**A wanted c-axis phonon-limited resistivity at 300 K among crystals that contain copper: search notes**

I go through 12 crystals that contain copper one by one, calculating the c-axis phonon-limited resistivity at 300 K with PBEsol in the unnamed code, until one is within 1.0 μΩ cm of 39.9 μΩ cm. I collect the Drude plasma energy of each candidate from earlier calculations in the table below.

| candidate | Drude plasma energy (eV) |
|---|---|
| Al2Cu (P-3m1) | 7.56 |
| SrCu2Ge2 (I4/mmm) | 5.87 |
| TiCu2 (P6/mmm) | 5.14 |
| AlCu3 (P-6m2) | 6.64 |
| NiCu2Ag (I4/mmm) | 5.86 |
| AlCuIrRu (P3m1) | 4.82 |
| TiCuRuW (P4mm) | 3.65 |
| Al3NiCu2 (P-3m1) | 6.58 |
| Al4CuIr (I422) | 5.68 |
| In4NiCu (P4/mmm) | 7.44 |
| CuPt2 (I4/mmm) | 6.59 |
| Ta3Cu2 (I4/mmm) | 4.79 |

Earlier results for crystals that contain copper show that those with a higher Drude plasma energy mostly have a lower c-axis phonon-limited resistivity at 300 K. I use this to choose the next candidate. For NiCu2Ag, the first candidate, the c-axis phonon-limited resistivity at 300 K is 2.2 μΩ cm. Too low, so next a crystal with a lower Drude plasma energy: TiCuRuW, at 3.65 eV. It gives 41.3 μΩ cm. The result is too high. Next is Ta3Cu2, with a Drude plasma energy of 4.79 eV, which is higher. It gives 40.5 μΩ cm. This crystal meets the target of 39.9 μΩ cm, and the search is over.